Our task is to find the strain along [110] under uniaxial stress at which ZrO2 (P4_2/nmc) has a maximum zone-centre phonon frequency without LO shift of 654.88 cm⁻¹, within 1.00 cm⁻¹. We shall do this by running PBEsol calculations in VASP. Only the following settings are available for the runs: -2, -1, 0, +1 and +2 %.

The first run, at 0 %, gives 641.47 cm⁻¹.
The value is too low, but with only one run we do not yet know which direction to take. A second run at -2 % gives 655.02 cm⁻¹.
At -2 % the result is 655.02 cm⁻¹, which meets the target of 654.88 cm⁻¹. It took two runs.
If we interpolate between runs, the value would be exactly 654.88 cm⁻¹ at roughly -1.98 %.